### Biaxial strain in the (001) plane needed to reach a target volume per atom in TiWN (Cm)

At which biaxial strain in the (001) plane does the volume per atom of TiWN (Cm) reach 11.66 Å³, within 0.01 Å³? This is answered here by calculations with PBEsol in VASP 6.6.1. The runs were limited to -2.25, -1.5, -0.75 and 0 %, and any answer has to be chosen from among these settings.

At -0.75 %, the starting point, the result is 11.76 Å³. Because stretching a crystal usually gives it more volume, a result that is too high tells us which side to search on. The next run uses -1.5 % and gives 11.66 Å³. The value is within the tolerance, which completes the search after two runs.